The aim is to find the biaxial strain in the (001) plane at which NbAg (P4/mmm) has a volume per atom of 16.291 Å³, within 0.040 Å³. The runs were made with PBEsol in VASP. Runs are possible at -3, -1.5, 0, +1.5 and +3 %, and not at any setting in between.

A first run is made at 0 %. It gives 16.778 Å³. It is known that stretching a crystal usually gives it more volume. As the value obtained so far is too high, the search moves to -1.5 %, and the result there is 16.540 Å³. Drawing a straight line through the two latest points puts the target at roughly -3.1 %. At -3 %, the nearest available setting, the result is 16.293 Å³. The result lies within the tolerance, and the search stops here.

Below, the same runs are summarized in a single table, ordered as they were carried out.

```
strain (%)  volume per atom (Å³)
0                         16.778
-1.5                      16.540
-3                        16.293
```